The question here is which pressure brings the lattice parameter c of InBN2 (P-4m2) to 4.6467 Å, within 0.0010 Å. We answer it with r2SCAN calculations in VASP. Runs are possible at 0, 1.5, 3 and 4.5 GPa, and at no other settings.

We start at 0 GPa and get 4.6598 Å.

With the current value too high, we can use a simple physical fact. Pressure usually shortens the lattice parameters. Following this, the search moves to 3 GPa and obtains 4.6461 Å. That is close enough, and the search ends.